At which pressure does the minimum direct gap of GeO2 (rutile) reach 1.725 eV, within 0.040 eV? We answer this with LDA calculations in SIESTA. Runs can be performed at 0, 4, 8, 12 and 16 GPa, but not at any intermediate setting.

Our first run is at 0 GPa and gives 1.285 eV.

Our first choice was an extreme setting, and its result was too low. All remaining candidates therefore lie on one side, and 8 GPa comes next, with a result of 1.708 eV.

This lies within the tolerance, which completes the search.